The question addressed here is at which biaxial strain in the (001) plane the minimum direct gap of SiGeO4 (I4_1md) reaches 3.433 eV, within 0.040 eV, and calculations with CP2K 2026.2 at the optB88-vdW level are used to answer it. All crystals were first relaxed at the r2SCAN level, and these structures were then used throughout. It should be kept in mind that the available settings are limited to -3, -1.5, 0, +1.5 and +3 %.

A calculation at 0 % provides the starting value of 3.331 eV. This value is too low, and since a single run cannot show which direction to take, a second run is made at +1.5 %, giving 3.173 eV.

Linear estimation from the two most recent results places the target near -1.0 %. The closest setting on offer is -1.5 %, where the result is 3.520 eV. The target of 3.433 eV falls between the results for -1.5 % and 0 %, two neighbouring settings, and since neither is within the tolerance, the search concluded without a match. The closest result is that of -1.5 %, at 3.520 eV, while a straight line between the two points meets the target at about -0.8 %.